# Matching a set lattice thermal conductivity at 300 K within crystals that contain phosphorus

The task is to find, among 15 crystals that contain phosphorus, the one with a lattice thermal conductivity at 300 K of 40.26 W/(m K) within 1.00 W/(m K). Calculations with PET-OMat-S in UPET treat the candidates one by one.

The table below gives the known mean atomic mass for all candidates.

\begin{tabular}{lrr}
\hline
candidate & structure & mean atomic mass (u) \\
\hline
CaBe2P2 & P-3m1 & 24.01 \\
Ga6SbP5 & P3m1 & 57.91 \\
Al3BAsP3 & Pmm2 & 32.45 \\
CsCd4P3 & P4/mmm & 84.43 \\
Al2In2SbP3 & Amm2 & 62.29 \\
Al2In2AsP3 & Amm2 & 56.43 \\
Al3InP4 & P-4m2 & 39.96 \\
Al3AsPN & Imm2 & 33.47 \\
BaMg2AsP & P3m1 & 58.37 \\
Al6SbP5 & P3m1 & 36.54 \\
NaLi2P & Heusler & 16.96 \\
Al2InP3 & P3m1 & 43.62 \\
In6SbP5 & P3m1 & 80.46 \\
SrCd2P2 & P-3m1 & 74.88 \\
B2PN & P3m1 & 16.65 \\
\hline
\end{tabular}

Earlier results for crystals that contain phosphorus show that those with a higher mean atomic mass mostly have a lower lattice thermal conductivity at 300 K. This guides the choice of candidates.

Starting with Al3BAsP3, the search obtains 22.56 W/(m K).

Since the value lies below the target, the search picks B2PN, whose mean atomic mass of 16.65 u is lower. It gives 39.85 W/(m K).

This crystal is the one the search looks for, so the search stops here.